Crystals of three elements: search for a crystal with the required Fermi velocity

Which of 12 crystals of three elements has a Fermi velocity of 10.5 ×10⁵ m/s, within 0.3 ×10⁵ m/s? Candidates were calculated one at a time using TPSS in VASP 6.6.1. Structural relaxation had been done separately, with r2SCAN.

The table below gives the known mean atomic mass for every candidate.

| candidate | structure | mean atomic mass (u) |
|---|---|---|
| Pt2SeS | P4/mmm | 125 |
| CoPtO2 | R-3m | 72 |
| ZrMoN2 | R-3m | 54 |
| InAlSb2 | Amm2 | 96 |
| Cu2AgSn | Heusler | 88 |
| W2SiGe | Pmmm | 117 |
| NbAlN2 | P3m1 | 37 |
| Pt2TeSe | P4/mmm | 149 |
| La2SiGe | Amm2 | 95 |
| NaMoO2 | R-3m | 38 |
| HfTiSi2 | R-3m | 71 |
| Zr2TiAl | P4/mmm | 64 |

Among crystals of three elements, earlier data showed mean atomic mass and Fermi velocity mostly rising together: a higher mean atomic mass usually meant a higher Fermi velocity. Candidates were picked accordingly. The search started with HfTiSi2, which gave 4.0 ×10⁵ m/s. With the result too low, the search moved to a higher mean atomic mass: Pt2TeSe (149 u), which gave 10.5 ×10⁵ m/s. The requirement was met, and no further crystals were examined.